We want to find the biaxial strain in the (010) plane at which ZrSi (Cmcm) has a volume per atom of 17.14 Å³, to within 0.03 Å³. The calculations are done with MACE-MPA-0 in MACE. For this question, only the settings -2.25, -1.5, -0.75 and 0 % are open to us in the runs.

At 0 %, the first calculation gives 17.58 Å³.

Known from physics: stretching a crystal usually gives it more volume. With the current value too high, the search moves to -1.5 % and obtains 17.16 Å³.

With this, the target of 17.14 Å³ is met within the tolerance, and the search stops.